**Finding the strain along [1-100] under uniaxial stress that gives SrGa2 (P6/mmm) a chosen mean nearest-neighbour distance**

Calculations with PBEsol in GPAW are used to answer one question: at which strain along [1-100] under uniaxial stress does SrGa2 (P6/mmm) reach a mean nearest-neighbour distance of 2.8098 Å, within 0.0010 Å? Not every setting can be computed. The runs are limited to -0.8, 0, +0.8 and +1.6 %.

Our first run is at 0 %. It yields 2.8037 Å. Here the result is too low. Since stretching a crystal usually moves its atoms apart, we can tell where to look rather than guess. The next run uses +0.8 %, and it yields 2.8065 Å. Following the straight line through the last two runs leads to about +1.74 %. So the next run is at +1.6 %, which yields 2.8093 Å. This is within the tolerance of the target, so the search ends after three runs.